We ask at which biaxial strain in its plane the band gap of WSeS (single layer) reaches 1.82 eV, within 0.04 eV, and answer this with rSCAN calculations in GPAW. Runs are available at -1.5, 0, +1.5 and +3 % and at no other settings.

The first run, at +3 %, gives 1.11 eV.

Because the first run was already at a limit of the range and came out too low, the remaining choices all fall on one side. 0 % was next in line and produced 1.80 eV. That result lies within the tolerance, and no further runs were needed. The search took two runs in total.